Search over pressure for a specified minimum direct gap of TiPdGe (half-Heusler)

We require the pressure that brings the minimum direct gap of TiPdGe (half-Heusler) to 1.82 eV (tolerance 0.01 eV). Runs were made with GPAW at the TASK level. Relaxed structures from PBEsol served as the starting point for these calculations. Calculations can only be run at the following settings: 0, 5, 10 and 20 GPa.

At 0 GPa the result is 1.70 eV. The first result, taken at the end of the range, falls short of the target. That leaves settings on one side only, and 10 GPa is tried next, giving 1.88 eV.

A straight line through the last two runs suggests 6.7 GPa. The nearest setting that can be used is 5 GPa, giving 1.82 eV. That lies within tolerance, and no further runs are needed.

The table below lists each run in turn, from first to last.

```
pressure (GPa)  minimum direct gap (eV)
0                                  1.70
10                                 1.88
5                                  1.82
```